**Finding the pressure that gives ScAl2GaN4 (Cm) a chosen density**

For ScAl2GaN4 (Cm), the density should reach 4.03 g/cm³, within 0.01 g/cm³. The pressure needed is found with SevenNet-l3i5 in SevenNet 0.13.0. The choice is limited to 0, 2.5, 5, 7.5 and 10 GPa, since runs are possible only there.

At 2.5 GPa, the first run gives 3.98 g/cm³. 5 GPa comes next and gives 4.03 g/cm³. It was chosen because the value so far is too low and pressure raises the density. That lies close enough to the target of 4.03 g/cm³, and the search stops here.